The task is to find which of 10 crystals that contain nitrogen has a volume per atom of 9.8 Å³, within 0.2 Å³. For this, the volume per atom of one candidate after another is calculated with r2SCAN, using VASP 6.6.1.

The table below gives the known mean atomic mass of all candidates.

| candidate | mean atomic mass (u) |
|---|---|
| BN (R-3m) | 12.41 |
| SiH8N2F6 (Fm-3m) | 10.48 |
| GaN (CsCl type) | 41.87 |
| SiN (wurtzite) | 21.05 |
| W3N4 (Pm-3m) | 86.79 |
| GaAl3N4 (Cm) | 25.84 |
| Ga3AlN4 (Pm) | 36.52 |
| Ta3N5 (Cmcm) | 76.61 |
| LaGa3N4 (P3m1) | 50.51 |
| TaN (NiAs type) | 97.48 |

Among crystals that contain nitrogen, a higher mean atomic mass has mostly been found together with a larger volume per atom in earlier results. The search is guided by this rule. The search is started with W3N4. Its volume per atom comes out as 10.6 Å³. The value is too high. The next candidate is therefore Ta3N5, whose mean atomic mass of 76.61 u is lower, and 12.8 Å³ is found for it. With Ta3N5, the search has moved away from the target, contrary to the rule of thumb. Mean atomic mass is thus only a rough guide, and further candidates are tried. A lower mean atomic mass should bring the value down, so GaAl3N4 is chosen, with 25.84 u. Its result is 10.7 Å³. This result is too high, so a crystal with a lower mean atomic mass is chosen next: BN, whose mean atomic mass is 12.41 u. It gives 7.5 Å³. The next candidate is chosen with a straight line through the last two results, which meets the target at a mean atomic mass of about 22.06 u. This is closest to SiN (21.05 u), which gives 9.7 Å³. This result lies within the tolerance, and the search among the crystals is stopped here after five runs.